For Al2CO (R3m), the share of O replaced by S is varied until the band gap reaches 0.29 eV within 0.04 eV. All runs use HSE06 in VASP 6.6.1. A prior relaxation with PBEsol provided the crystal structures for these calculations. Runs are available only at the following settings: 0, 25, 50, 75 and 100 %.

The initial run is made at 50 % and gives 0.95 eV. With one result too high and no direction known, the next run goes to 100 %. It gives 1.65 eV. The linear estimate from the last two runs is about 3 %. The run at 0 %, the closest available setting, gives 0.31 eV. With this result inside the tolerance, the workflow finishes after three runs.